# On the biaxial strain in the (11-20) plane required for a prescribed mean nearest-neighbour distance of Ga5InN6 (R3)

Using VASP at the PBE level, we search for the biaxial strain in the (11-20) plane at which the mean nearest-neighbour distance of Ga5InN6 (R3) equals 1.976 Å within 0.001 Å. Runs could be performed exclusively at -0.8, 0, +0.8 and +1.6 %, and no intermediate settings were considered.

The first run, at 0 %, gives 1.984 Å. The value obtained so far is too high. Since stretching a crystal usually moves its atoms apart, the next run used -0.8 %, which gave 1.976 Å. This value lies within the tolerance, and the search therefore ends after two runs.